The aim is to find the biaxial strain in the (001) plane at which La4ZnAs4O (P-43m) has an in-plane stress of 3.989 GPa, to within 0.400 GPa. Calculations use PBEsol in VASP 6.6.1. We can run the calculation at -3, -1.5, +1.5 and +3 %, but not at any other setting.

Starting from −1.5 %, the calculation returns −2.316 GPa. The value so far is too low. Since more stretching needs more tensile stress, the next run moves to +1.5 %. It gives 1.988 GPa. A straight line through the last two runs reaches the target at about +2.9 %. The nearest available setting is +3 %, which gives 3.733 GPa. That meets the target of 3.989 GPa within the tolerance. The search ends after three runs.